The goal here is to find the biaxial strain in the (0001) plane at which Al2GaAs2P (P3m1) has a volume per atom of 21.4 Å³, within 0.1 Å³. We answer this with GFN1-xTB, using tblite 0.8.0. The set of allowed settings is limited to -3.6, -2.4, -1.2 and 0 %.

As a starting point, we take 0 %. The result is 22.1 Å³. At this point the value is too high. It is known that stretching a crystal usually gives it more volume, so the search moves to -1.2 %. The result there is 21.7 Å³. A linear estimate from the last two runs puts the target near -2.1 %. The nearest setting we can use is -2.4 %. It gives 21.4 Å³. This is within the tolerance, so the search ends after three runs.